At which biaxial strain in the (100) plane does the band gap of Mg2SiSnN4 (I-4) come to 2.04 eV, to within 0.02 eV? This question is addressed through PBEsol calculations carried out in VASP. It should be noted that results can be obtained only at -3, -1.5, 0, +1.5 and +3 %.

The initial run was made at −1.5 % and produced 2.15 eV.

As the value is too high and the direction of the dependence is not yet known, a second run followed at 0 %, with the result 2.10 eV.

A straight line through the last two runs reaches the target at about +1.8 %. The nearest available setting is +1.5 %, which gave 2.00 eV.

Between the neighbouring settings 0 % and +1.5 % the result passes the target of 2.04 eV, yet neither setting lies within the tolerance. The nearest result is that of +1.5 %, namely 2.00 eV. Interpolating linearly, the target would be reached at roughly +0.9 %.